## Finding the biaxial strain in the (100) plane that gives In2CuTe4 (I-4) the wanted mean nearest-neighbour distance

In this exercise, the biaxial strain in the (100) plane is varied until the mean nearest-neighbour distance of In2CuTe4 (I-4) lies within 0.0007 Å of 2.6144 Å. The mean nearest-neighbour distance is calculated with PBEsol in GPAW. For this exercise, the available settings are limited to -1, 0, +1 and +2 %.

The search begins at 0 %, which gives 2.6164 Å.

So far the result is too high, and it is known that stretching a crystal usually moves its atoms apart. The search therefore continues with −1 % and obtains 2.6128 Å. No setting meets the tolerance. The target of 2.6144 Å lies between the results for −1 % and 0 %, two neighbouring settings, but neither is close enough. The closer one is −1 %, with 2.6128 Å. A straight line between the two results reaches 2.6144 Å at about −0.6 %.